The question here is which of 11 crystals that contain magnesium has an elastic constant C13 of 6 GPa, within 1 GPa. We calculate the elastic constant C13 for one candidate at a time with PBE+D3(BJ) in GPAW. We start from the volume per atom of the candidates, which earlier calculations have already provided.

| candidate | structure | volume per atom (Å³) |
|---|---|---|
| Mg2AsBr | R3m | 27.902 |
| MgHgI4 | P-4m2 | 39.935 |
| MgCdPI | P3m1 | 30.389 |
| MgI2 | R-3m | 33.629 |
| Mg2PI | R3m | 29.048 |
| CaMg2Bi2 | P-3m1 | 29.126 |
| Mg2PBr | R3m | 26.468 |
| CaMg2Sb2 | P-3m1 | 27.322 |
| MgSiN2 | R3m | 10.825 |
| MgSnO2 | I4mm | 16.973 |
| Mg2PCl | R3m | 24.341 |

In earlier results for crystals that contain magnesium, the crystals with a lower elastic constant C13 were mostly the ones with a larger volume per atom, so we use the volume per atom to guide the search. Starting with CaMg2Bi2, we get 22 GPa. Too high, so the next candidate should have a larger volume per atom. We take MgI2 (33.629 Å³) and get 6 GPa. This crystal meets the target of 6 GPa within the tolerance, and the search ends.